The aim is to find the share of Sc replaced by Al at which the formation energy of Sc2O3 (R-3c) comes to -3.5155 eV/atom, within 0.0300 eV/atom, using PBE calculations in CP2K. Calculations can be carried out only at the following settings: 0, 25, 50, 75 and 100 %.

Starting at 50 %, the result is -3.2220 eV/atom. The result lies above the target, but one run cannot tell which way to move. At 75 %, the second run gives -3.0755 eV/atom. Wrong direction. At 25 %, on the other side, the result is -3.3589 eV/atom. Since the last step was too small, the next run goes further, to 0 %, and gives -3.5337 eV/atom. This meets the target of -3.5155 eV/atom within the tolerance, and no further runs are needed after four runs.